Sought here is the biaxial strain in the (0001) plane that gives AlGaInP3 (P3m1) a volume per atom of 21.935 Å³ within 0.050 Å³. The values come from PBEsol in the unnamed code. At settings other than 0, +1, +2 and +3 %, no runs can be done.

With +2 % as the starting point, the value is 22.564 Å³. It is known that stretching a crystal usually gives it more volume. With the current value too high, that points to 0 %, and the run there gives 21.920 Å³. This falls within the tolerance, so the search for 21.935 Å³ ends with two runs. Exactly 21.935 Å³ would correspond, by interpolation, to about +0.05 %.